## Picking a crystal by effective electron mass from crystals of space group Amm2

Aim: find which of 11 crystals of space group Amm2 reaches an effective electron mass of 0.12 mₑ, give or take 0.03 mₑ. Method PBE, program Quantum ESPRESSO, one crystal at a time. I did not relax the structures with the method used for these numbers. They were relaxed with PBEsol first.

For each candidate the band gap is already known from earlier calculations, as follows.

| candidate | band gap (eV) |
|---|---|
| Ba2ZrTiO6 | 2.827 |
| Zn3CdO4 | 0.380 |
| SrZr2PbO6 | 3.607 |
| CsPbBr3 | 1.754 |
| BaSrZr2O6 | 3.324 |
| MgZn2CdO4 | 0.767 |
| Mg3CdO4 | 1.808 |
| Ba2HfTiO6 | 2.812 |
| Mg2ZnCdO4 | 1.556 |
| BaTiO3 | 2.187 |
| Ag5PS4I2 | 1.043 |

In earlier results for crystals of space group Amm2, band gaps and effective electron masses mostly rise together, a larger band gap with a larger effective electron mass. That guides which candidate I try.

First candidate: Mg2ZnCdO4. Its effective electron mass comes out as 0.27 mₑ. Too high, so next a crystal with a smaller band gap: Ag5PS4I2, at 1.043 eV. It gives 0.20 mₑ. The linear estimate from the last two results is a band gap of roughly 0.457 eV. The closest remaining candidate is Zn3CdO4, at 0.380 eV. Result: 0.11 mₑ. That is the one. I stop here.